## Search for the pressure that gives GaInP2 (R3m) a target volume per atom

The question is at which pressure the volume per atom of GaInP2 (R3m) reaches 21.52 Å³, within 0.06 Å³. Calculations with PBEsol in VASP answer it. Calculations can be performed at 0, 1.5, 3 and 4.5 GPa and at no other setting.

A first run at 3 GPa gives 21.87 Å³. The current value is too high. It is known that pressure lowers the volume per atom. The next setting is chosen on that basis. The run uses 4.5 GPa. It gives 21.50 Å³. The condition is fulfilled. No further runs are needed.